To find the biaxial strain in the (010) plane at which CdAuP3 (C2/m) has a volume per atom of 19.57 Å³, within 0.04 Å³, a series of PBEsol calculations was run in GPAW. Runs can be performed at -3, -2, -1 and 0 %, and at no settings in between.

We start at 0 %, where the calculation yields 19.80 Å³. At this point the result is too high. It is known that stretching a crystal usually gives it more volume. This points the search toward -2 %, where the value is 19.30 Å³. From the last two runs, a linear estimate puts the target at about -0.9 %. The closest setting available is -1 %, and there the result is 19.55 Å³. This is within the tolerance of the target, so the search ends here.